PBEsol calculations in GPAW 26.7.0 are used to find the biaxial strain in the (110) plane that gives Zn3Ni2Cu (P4/mmm) a density of 9.04 g/cm³. A result within 0.02 g/cm³ counts as a match. Only -2, -1, 0, +1 and +2 % can be used as settings.

First run: 8.95 g/cm³ at −1 %. A value that is too low calls for a change of setting. It is known that stretching a crystal usually lowers its density. This points to −2 %. With −2 %, the value is 9.04 g/cm³. The result meets the target within the tolerance. No further runs are needed.